We want a crystal with a shear modulus of 27.86 GPa, to within 5.00 GPa, from a list of 12 crystals of two elements. The calculations, with r2SCAN in the unnamed plane-wave code, go one candidate at a time. The table below gives the volume per atom for each candidate, taken from earlier calculations.

```json
[
  {"candidate": "WN", "structure": "NiAs type", "volume per atom (Å³)": 10.185},
  {"candidate": "ThOs2", "structure": "cubic Laves", "volume per atom (Å³)": 18.977},
  {"candidate": "TaPd", "structure": "R-3m", "volume per atom (Å³)": 16.323},
  {"candidate": "ThSn3", "structure": "Cu3Au type", "volume per atom (Å³)": 26.668},
  {"candidate": "TaAs2", "structure": "I4/mmm", "volume per atom (Å³)": 16.629},
  {"candidate": "Mg2C", "structure": "antifluorite", "volume per atom (Å³)": 13.285},
  {"candidate": "Si3N4", "structure": "I-43d", "volume per atom (Å³)": 9.551},
  {"candidate": "TaRh3", "structure": "Cu3Au type", "volume per atom (Å³)": 14.420},
  {"candidate": "GeC", "structure": "P3m1", "volume per atom (Å³)": 11.905},
  {"candidate": "MgO", "structure": "wurtzite", "volume per atom (Å³)": 11.785},
  {"candidate": "Ir2Sb", "structure": "antifluorite", "volume per atom (Å³)": 18.181},
  {"candidate": "Sn3N4", "structure": "I-43d", "volume per atom (Å³)": 14.874}
]
```

In earlier results for crystals of two elements, the volume per atom and the shear modulus have mostly moved in opposite directions, so that a larger volume per atom meant a lower shear modulus. The search follows this trend.

First in line is Sn3N4, with a result of 48.52 GPa.

Too high, so we move to a larger volume per atom. The choice is TaAs2, whose volume per atom is 16.629 Å³, and its result is 86.74 GPa.

With TaAs2, the value went the wrong way despite the rule of thumb. Clearly the volume per atom is not the only factor, and the search continues. To bring the value down toward the target, we take Ir2Sb, with a larger volume per atom of 18.181 Å³. Its result is 71.02 GPa.

The last result lies above the target, which calls for a larger volume per atom. The candidate ThOs2, at 18.977 Å³, yields 27.60 GPa.

That result lies within the tolerance, which makes this crystal the one being sought. The search ends after four runs.